### Search among films that contain tin for a given ionisation energy

Among 11 films that contain tin, one is sought whose ionisation energy lies within 0.100 eV of 7.339 eV. The ionisation energy is obtained candidate by candidate from HSE06@PBE calculations in GPAW 26.7.0. All structures used here had first been relaxed with PBEsol. The band gap of each candidate is known from earlier calculations and is listed below.

| candidate | crystal structure | film | band gap (eV) |
|---|---|---|---|
| GeSnO4(010) | P2_1/c | 4.9 Å | 2.773 |
| SnPbTe2(110) | – | 10 Å, Sn at the surface | 0.495 |
| Sn3TeSe3S2(110) | – | 8 Å, Te at the surface | 0.948 |
| PbSnS2(10-10) | R-3m | 7.1 Å | 1.237 |
| SrSnS3(010) | Pnma | 7.7 Å | 1.925 |
| SnSeS(110) | Imma | 5.3 Å | 1.873 |
| BaSn2PbS4(010) | – | 12 Å, Pb at the surface | 2.407 |
| Ge4Sn2Te3Se3(010) | Cm | 18.8 Å | 0.574 |
| GeSnTe2(010) | Cm | 8.6 Å | 0.809 |
| SnS2(110) | I-42d | 8.1 Å | 2.702 |
| Si2Ge3Sn(010) | Imm2 | 12.1 Å, H-capped | 1.167 |

Earlier results for films that contain tin show that those with a larger band gap mostly have a higher ionisation energy. This guides the choice of candidate. Starting with GeSnO4(010), one obtains 8.839 eV. The value lies above the target, so SnSeS(110), whose band gap of 1.873 eV is smaller, is calculated next, giving 6.300 eV. From the last two results, a linear estimate suggests a band gap of about 2.241 eV. The remaining candidate nearest to this is BaSn2PbS4(010) (2.407 eV), giving 5.301 eV. Contrary to the rule of thumb, BaSn2PbS4(010) lies further from the target, which shows that the band gap is not all that counts. With the result below the target, SnS2(110) follows, having a band gap of 2.702 eV, which is larger. Its result is 7.272 eV. The result falls within the tolerance of the target, so this is the crystal being sought.